There are 11 films with (11-20) faces to choose from. We look for one with a surface energy of 1.070 J/m², within 0.100 J/m². The surface energy is calculated with PET-MAD-S 1.6 in UPET, one candidate at a time.

The mean nearest-neighbour distance of each candidate was calculated earlier. The next table gives these values.

```
candidate	crystal structure	film	mean nearest-neighbour distance (Å)
MgZn2CdS4(11-20)	P3m1	7.9 Å	2.3230
NbW2CN2(11-20)	P-6m2	5.8 Å	2.0849
Si3Ge3Sn2C2(11-20)	R3m	5.6 Å	2.1379
PtSb2(11-20)	P-3m1	9.8 Å	2.6371
Zr2AlC(11-20)	P6_3/mmc	6.6 Å	2.2992
Ti2N(11-20)	R-3m	7.5 Å	2.0034
Si3SnC4(11-20)	P3m1	6.4 Å	1.8421
Al2O3(11-20)	R3m	7.5 Å	1.7886
CaCdAsCl(11-20)	P-6m2	9.3 Å	2.6292
Mg2PCl(11-20)	P3m1	4.0 Å	2.4484
CdPbSeS(11-20)	R3m	8.1 Å	2.6708
```

We know something about films with (11-20) faces from earlier results. When their mean nearest-neighbour distance rises, their surface energy mostly falls. So a candidate with a larger mean nearest-neighbour distance likely has a lower surface energy. The first calculation is for MgZn2CdS4(11-20). It gives 0.473 J/m². Too low. We move to a smaller mean nearest-neighbour distance and choose NbW2CN2(11-20) (2.0849 Å). The result is 3.044 J/m². A linear estimate from the last two results points to a mean nearest-neighbour distance near 2.2677 Å. The closest remaining candidate is Zr2AlC(11-20) (2.2992 Å). The result is 2.062 J/m². The search ends here without a match. Based on the results so far and the rule that guided the search, the wanted crystal should have a mean nearest-neighbour distance between 2.2992 Å and 2.3230 Å. None of the untried candidates has a mean nearest-neighbour distance in that range. The closest result was that of MgZn2CdS4(11-20), with 0.473 J/m². The search took three runs in total.